We now ask which of 14 crystals of space group P3m1 has an elastic constant C44 of 21 GPa, within 4 GPa, calculating the elastic constant C44 for one candidate at a time with PBEsol in Quantum ESPRESSO. The table below gives the mean nearest-neighbour distance of every candidate, taken from earlier calculations.

```
candidate  mean nearest-neighbour distance (Å)
AlB3AsP3                                 2.031
AlCuAg                                   2.594
Hg2SeS                                   2.576
GaIn2P3                                  2.448
ZnBeS2                                   2.155
AlGaSbP                                  2.437
Zn2TeSe                                  2.489
ScAl2N3                                  1.925
MgCd2AsP                                 2.689
Si5Sn                                    2.383
AlBN2                                    1.641
Si3PbC4                                  1.912
MgCdSe2                                  2.593
GaBN2                                    1.651
```

Earlier results for crystals of space group P3m1 show that those with a larger mean nearest-neighbour distance mostly have a lower elastic constant C44, and this guides our choice among the candidates.

Our first choice is Si5Sn, for which we obtain 44 GPa. Since the result is too high, MgCdSe2 comes next. Its mean nearest-neighbour distance of 2.593 Å is larger. The calculation gives 13 GPa. A linear estimate from the last two results places the target near a mean nearest-neighbour distance of 2.539 Å. Among those left, Hg2SeS comes closest with 2.576 Å, and the calculation gives 12 GPa. Against the rule of thumb, the result for Hg2SeS moved away from the target, so the mean nearest-neighbour distance alone does not settle the matter. We proceed with the next step. To raise the result, a candidate with a smaller mean nearest-neighbour distance is selected: Zn2TeSe (2.489 Å), giving 21 GPa. That falls within the tolerance, so the search ends here with this crystal after four runs.